# The biaxial strain in the (001) plane at which CuAu (P4/mmm) reaches a target volume per atom

At which biaxial strain in the (001) plane does the volume per atom of CuAu (P4/mmm) come to 14.07 Å³, within 0.01 Å³? Calculations with EAM, run in LAMMPS, are used to find out. Results can only be obtained for -1, -0.5, 0, +0.5 and +1 %.

At 0 %, the first calculation gives 14.11 Å³. At this stage the result is too high. It is known that stretching a crystal usually gives it more volume, so the search moved to -0.5 %, which gave 14.07 Å³. As this is within the tolerance around the target, the search ends.